# Determination of the pressure that yields a target mean nearest-neighbour distance in HfSi2GeO8 (Imm2)

The aim is to identify the pressure for which HfSi2GeO8 (Imm2) exhibits a mean nearest-neighbour distance of 1.799 Å within 0.002 Å. The calculations employ PBEsol as implemented in VASP 6.6.1. Calculations could be carried out only at 0, 5, 10 and 20 GPa.

A first calculation is made at 10 GPa, giving 1.789 Å.

The value obtained so far is too low. Since pressure usually brings the atoms closer together, the next run used 0 GPa, which gave 1.807 Å.

A linear estimate from the last two runs gives about 4.4 GPa. The nearest setting that can be used is 5 GPa, yielding 1.798 Å.

The value thus meets the target of 1.799 Å within the stated tolerance, and the search ends here after three runs.